Calculations with VASP 6.6.1, using r2SCAN, are employed to determine the biaxial strain in the (100) plane at which the density of Zr2TiGeO8 (Cm) equals 4.474 g/cm³ to within 0.007 g/cm³. Calculations are, however, available only at 0, +1, +2 and +3 %, so the answer must be drawn from these settings alone.

We begin at 0 %, which gives 4.519 g/cm³.

It is known that stretching a crystal usually lowers its density. As the result obtained so far is too high, the search moves accordingly to +2 %, where the value is 4.424 g/cm³.

On a linear estimate, the target should be met at approximately +0.9 %. The closest setting on offer is +1 %, and there the result is 4.470 g/cm³.

The target of 4.474 g/cm³ is thereby met to within the tolerance, and the search stops here.